We look for a crystal among 12 crystals that contain silicon with a minimum direct gap of 1.3 eV, to within 0.2 eV. Each candidate is calculated separately, using PBEsol in GPAW. For each candidate, the formation energy is already available from earlier calculations. The values are as follows.

| candidate | formation energy (eV/atom) |
|---|---|
| HfSi2PbO8 (I-4m2) | −2.4765 |
| ZrSiC2 (R3m) | 0.0305 |
| Si2GeSnO8 (P2/m) | −2.1578 |
| VCoSi (half-Heusler) | −0.6046 |
| Si2As3PO14 (P1) | −1.6856 |
| TiSiO4 (Pmn2_1) | −2.8662 |
| K2SiF6 (Fm-3m) | −3.1558 |
| Cd4SiGeO8 (P3m1) | −1.5526 |
| HfSi2O6 (C2) | −2.9083 |
| Ca3SiSe (P3m1) | −0.8185 |
| SiCO4 (P321) | −1.6661 |
| Ru2Si3 (P-4c2) | −0.6543 |

Earlier results for crystals that contain silicon show that those with a higher formation energy mostly have a smaller minimum direct gap. This guides which candidate to try next. Our first calculation, for HfSi2O6, gives a minimum direct gap of 5.3 eV. Too high, so we choose a higher formation energy. The next candidate is Ca3SiSe (−0.8185 eV/atom), which gives 0.8 eV. That is too low, so the next candidate has a lower formation energy: Cd4SiGeO8, with −1.5526 eV/atom. It gives 1.0 eV. A linear estimate based on the last two results points to a formation energy of about −2.6538 eV/atom. The nearest candidate still available is HfSi2PbO8, with −2.4765 eV/atom. It gives 1.4 eV. Its result is within the tolerance, so the search stops here with this crystal as the answer.